For Mg4TeSeS2 (P3m1), which biaxial strain in the (0001) plane gives a minimum direct gap of 1.4 eV within 0.1 eV? Calculations with SCAN in GPAW 26.7.0 answer this. Before these calculations, the structures were relaxed with PBE. We can run at -4.5, -3, -1.5 and 0 % and at no other setting.

At 0 %, the first calculation gives 1.9 eV. Too high on the first run, which used an end setting. The remaining settings all lie on one side. Next: −1.5 %. Result: 1.8 eV.

The step was too small. Going further, to −4.5 %, gives 1.4 eV. That meets the target of 1.4 eV within the tolerance. No further runs are needed.